# Which pressure gives BeTe (zinc blende) the wanted shortest interatomic distance

The task is to find the pressure that brings the shortest interatomic distance of BeTe (zinc blende) to 2.34 Å within 0.01 Å. I use PBEsol in the unnamed code for each run. Runs are only possible at -2, -1, 0, 0.9, 2.1, 4.5, 9, 15, 22.5 and 30 GPa.

A first run at 4.5 GPa yields 2.37 Å.

22.5 GPa is the next setting I try, because the value is too high and pressure usually brings the atoms closer together. It yields 2.24 Å.

I draw a straight line through the last two results. It meets the target near 8.65 GPa, so I run at 9 GPa, the closest setting, and get 2.33 Å.

With this I have met the target of 2.34 Å after three runs.